A search over biaxial strain in the (001) plane for the wanted minimum direct gap of MgZnO2 (P4/mmm)

Here is the question. At which biaxial strain in the (001) plane does the minimum direct gap of MgZnO2 (P4/mmm) reach 4.58 eV, within 0.01 eV? We answer it with G0W0@PBE calculations in VASP 6.6.1. The atoms were not relaxed in these runs. That step had been done before, with PBEsol. There are runs at -0.75, 0, +0.75 and +1.5 %. Those are the only settings we can use.

At -0.75 %, the first run gives 4.62 eV.

With the extreme setting yielding an excessive value in the first run, the remaining candidates all lie on a single side. The subsequent calculation at +0.75 % returns 4.49 eV.

From a straight line through the last two runs, the target sits at roughly -0.29 %. Running at 0 %, the closest option, gives 4.58 eV.

That result falls inside the tolerance. The search ends here, with three runs in total.